At which biaxial strain in the (0001) plane does MgCr6Al2GaAs3 (P-6m2) attain a density of 6.24 g/cm³ (tolerance 0.01 g/cm³)? This is addressed with PBE calculations performed in VASP 6.6.1. Calculations are available only at the following settings: -1, -0.5, 0, +0.5 and +1 %.

An initial run at 0 % gives 6.19 g/cm³.

It is known that stretching a crystal usually lowers its density. As the value so far is too low, the search moves to -0.5 %, which gives 6.24 g/cm³. This meets the target of 6.24 g/cm³ within tolerance, and the search stops.